Calculations with PBE0 in the unnamed plane-wave code were used to find which of 10 crystals of three elements has a band gap of 4.028 eV, within 0.200 eV. We calculated one candidate at a time. The crystal structures had been relaxed beforehand with a different method, PBE+D3(BJ). The following table lists the mean atomic mass, which is known for every candidate.

```
candidate	structure	mean atomic mass (u)
In2SeS	P-3m1	85.17
V2Mo2O11	R-3m	31.32
In2SeS	R3m	85.17
ZrHfS4	C2/m	66.33
GeSnF8	C2/m	34.33
TiSiS4	P-4m2	34.03
HfPtS4	C2/m	83.64
SnSeS	P2/m	76.58
LuYCl6	C2	59.57
MgCdCl4	C2/m	46.42
```

For crystals of three elements, earlier results indicate that the band gap is mostly smaller where the mean atomic mass is higher. The choice of candidates follows this trend. We started with LuYCl6, which gave 6.811 eV. With the result above the target, we turned to In2SeS (R3m), whose mean atomic mass of 85.17 u is higher. It yielded 1.774 eV. From the last two results, a linear estimate puts the target at a mean atomic mass of roughly 73.71 u. Among those left, SnSeS is nearest with 76.58 u. It yielded 2.066 eV. With the result below the target, we turned to ZrHfS4, whose mean atomic mass of 66.33 u is lower. It yielded 2.178 eV. After four runs, no candidate met the search criterion. The values obtained, together with the selection rule, place the mean atomic mass of the sought crystal between 59.57 u and 66.33 u. No remaining untested crystal has a mean atomic mass in that range. The nearest value, 2.178 eV, was obtained for ZrHfS4.